For Y2GeSb2Te7 (P3m1), we searched for the biaxial strain in the (0001) plane at which the density equals 6.00 g/cm³ to within 0.02 g/cm³, using rev-vdW-DF2 as implemented in VASP. Runs could be performed only at -3, -1.5, 0, +1.5 and +3 %.

At -3 %, the first calculation yields 6.23 g/cm³. Our value is too high. We know that stretching a crystal usually lowers its density, so the next setting to try is -1.5 %, and it yields 6.11 g/cm³. The linear estimate based on the last two runs is about -0.1 %. At 0 %, the nearest setting available, the result is 6.00 g/cm³. That result lies within the tolerance, so the search stops after three runs.

For reference, every run discussed so far is collected in the following table in the order it was made.

```
strain (%),density (g/cm³)
-3,6.23
-1.5,6.11
0,6.00
```